Task: among 12 sheets that contain tantalum, find one whose work function is 6.02 eV, within 0.06 eV. Candidates are computed one after another. We use PBEsol in VASP 6.6.1.

From earlier calculations we have the following mean nearest-neighbour distances.

```
candidate   mean nearest-neighbour distance (Å)
TaCrTe4                                   2.686
TaNb3S8                                   2.453
Ta2VS6                                    2.387
Ta2WMoS8                                  2.413
Ta3NbSe8                                  2.583
Ta3Te4S2                                  2.591
Ta3NbS8                                   2.457
TaMoTe4                                   2.729
TiTaS4                                    2.438
Ta3Cl8                                    2.456
TiTaTe2S2                                 2.537
TaNbAl2Te8                                2.759
```

For sheets that contain tantalum, mean nearest-neighbour distances and work functions mostly move in opposite directions in earlier results. So a larger mean nearest-neighbour distance points to a smaller work function. The choice follows this rule.

We start with TaCrTe4. The result is 4.64 eV. The value falls short of the target. We pick a smaller mean nearest-neighbour distance. TiTaS4 has 2.438 Å and yields 6.01 eV. This crystal meets the target of 6.02 eV. The search stops here.